We look for the strain along a shortest lattice vector under uniaxial stress that brings the minimum direct gap of Al2GaIn3Te2Se4 (single layer) to 1.62 eV, within 0.01 eV, using PBE+D4 calculations in CP2K. The structures come from an earlier relaxation with PBEsol. We can compute the crystal only at 0, +0.75, +1.5 and +3 %.

We start at 0 % and obtain 1.55 eV. No setting lies past the first one, and that first run gives a value that is too low. The search therefore turns to the remaining side and tries +0.75 %, which produces 1.59 eV. A straight line through the last two runs reaches the target at about +1.31 %. The nearest available setting is +1.5 %, and it gives 1.62 eV. This result lies close enough to the target of 1.62 eV, and the search ends after three runs.